## A target maximum atomic spin moment among crystals of space group I-42m

Below, 13 crystals of space group I-42m are examined one at a time until one has a maximum atomic spin moment within 0.10 μB of 1.74 μB. Each maximum atomic spin moment is calculated with PBEsol in GPAW.

The density of states near the Fermi level of each candidate is known from earlier calculations and is listed below.

```
candidate   DOS within 0.2 eV of the Fermi level (states/eV per atom)
SrCaRu2O6                                                        0.61
InFe2AgTe4                                                       0.88
CoCu2SnS4                                                        0.46
MnCu2SnS4                                                        0.15
MnCu2SnTe4                                                       0.28
FeCu2GeS4                                                        0.32
CoCu2GeS4                                                        0.50
Cu2SiO4                                                          0.53
BaRu2PbO6                                                        0.51
SrRu2PbO6                                                        0.56
MnCu2SnSe4                                                       0.22
FeAg2GeTe4                                                       0.79
FeCu2SnS4                                                        0.40
```

Earlier results for crystals of space group I-42m show that those with a higher density of states near the Fermi level mostly have a smaller maximum atomic spin moment. This guides the choice of the next candidate.

1. Starting with MnCu2SnSe4, we obtain 3.91 μB.
2. Since the result exceeds the target, the next choice is SrCaRu2O6, whose density of states near the Fermi level of 0.61 states/eV per atom is higher. It yields 1.08 μB.
3. Since the value falls short of the target, CoCu2GeS4 was taken next because of its lower density of states near the Fermi level of 0.50 states/eV per atom. The result is 1.80 μB.

This crystal meets the target of 1.74 μB, and the search stops after three runs.